Finding the thickness of a film with (010) faces that gives MoAsP (Cmc2_1) a chosen mean nearest-neighbour distance

For MoAsP (Cmc2_1), the aim is a mean nearest-neighbour distance of 2.3624 Å, within 0.0010 Å. The thickness of a film with (010) faces is varied, and each setting is calculated with PBEsol in GPAW. Runs can be carried out at 5.7, 11.5, 17.2 and 22.9 Å, and at no other setting.

At 11.5 Å, the first calculation gives 2.3704 Å. This value is too high. One run does not show which way to move, so a second run is made at 17.2 Å. It gives 2.3653 Å. The direction was correct, but the step was too short. The search continues at 22.9 Å, which yields 2.3626 Å. The target of 2.3624 Å is thus met within the tolerance. The search ends after three runs.